This section determines the thickness of a film with (001) faces required for SiO2 (P4_12_12) to reach a band gap of 5.54 eV within 0.02 eV. All runs were performed in GPAW 26.7.0 at the HSE06@PBE level. Prior to these calculations, the structures had been relaxed using PBEsol. Only the settings 5.3, 7, 8.8 and 10.6 Å can be used for the runs.

The search was started at 5.3 Å, where a value of 5.25 eV was obtained.
A value that was too low was obtained with the first run, which used an extreme setting. Settings on one side only are left to be tried. 7 Å was run next and yielded 5.48 eV.
The last step went in the right direction but not far enough, so the next run was made further on, at 10.6 Å. It gave 5.60 eV.
As the results at 7 Å and 10.6 Å fall on either side of the target, 8.8 Å was calculated next and gave 5.54 eV.
With this result inside the tolerance, the search was concluded after four runs.